### Crystals that contain selenium: screening by density

The aim is to find, among 14 crystals that contain selenium, one with a density of 8.2 g/cm³ (tolerance 0.1 g/cm³). Candidates are calculated one by one using SOGGA in VASP.

The table below gives the known mean atomic mass for every candidate.

```
candidate            mean atomic mass (u)
GaAgSe2 (I-42d)                        84
Mg2GaAgSe4 (I-42m)                     68
MgCdSe2 (Cm)                           74
ZnCdTeSe (Pmm2)                        96
BeSe (zinc blende)                     44
SeO3 (R-3c)                            32
HgSe (wurtzite)                       140
In3AgSbAsSe2 (Pmm2)                   101
AlWSeS3 (Amm2)                         64
AlSe (rock salt)                       53
Cu2ZnSnSe4 (I-4)                       78
MnSe (NiAs type)                       67
Cu2HgSnSe3S (Cm)                       89
In2CuAgSe4 (I-4)                       90
```

Earlier results for crystals that contain selenium show that those with a higher mean atomic mass mostly have a higher density, and this guided the choice of candidates.

A first calculation for AlWSeS3 returns 5.6 g/cm³. Too low. Moving to a higher mean atomic mass, the search takes HgSe, at 140 u, which returns 8.1 g/cm³. This crystal meets the target within the tolerance, and the search finished after two runs.